Using PBEsol in VASP, we look for the pressure at which the change in volume per atom of Al2Cu (I4/mmm) equals -2.5 % to within 0.3 %. For this question the available settings are 3, 6, 9 and 12 GPa. Intermediate values cannot be run.

The first run, at 6 GPa, gives -5.0 %. This is too low, and one run does not tell us which way to go, so a second run is made at 9 GPa. It gives -7.1 %. The last two points, joined by a straight line, suggest about 2.4 GPa. We take the nearest available setting, 3 GPa, which gives -2.7 %. With this result inside the tolerance, the search is complete. It took three runs in total.